In this part we want to find the biaxial strain in its plane at which the electron affinity of GaTe (single layer) reaches 3.855 eV, within 0.005 eV. To answer this we ran calculations with PBE in GPAW. Only the settings -0.75, 0, +0.75 and +1.5 % were possible for the runs.

The run at 0 % comes out at 3.871 eV. This is too high, and one run cannot tell us which way to go, so we tried +0.75 % next. It gives 3.900 eV.

Following a straight line through the two latest points, the target should be at roughly -0.41 %. At -0.75 %, the closest setting available, we get 3.844 eV. So the search ends without a match. The results for the neighbouring settings -0.75 % and 0 % bracket 3.855 eV, but both are outside the tolerance. We report -0.75 %, which is closest with 3.844 eV. A straight-line estimate between the two gives about -0.44 %.